## Locating the pressure at which GaInO3 (C2/m) reaches a set band gap

Find the pressure for which the band gap of GaInO3 (C2/m) is 1.43 eV, to within 0.02 eV. The band gap comes from PBE calculations in Quantum ESPRESSO 7.5. The available settings are 0, 2.5, 5 and 10 GPa. There are no runs at any other setting.

Starting point: 5 GPa, which gives 1.68 eV. Too high, and one run alone gives no direction. At 2.5 GPa the result is 1.57 eV. A linear estimate from the last two runs gives about -0.7 GPa. The closest available setting is 0 GPa, and it gives 1.44 eV. That is within the tolerance, so the search stops here.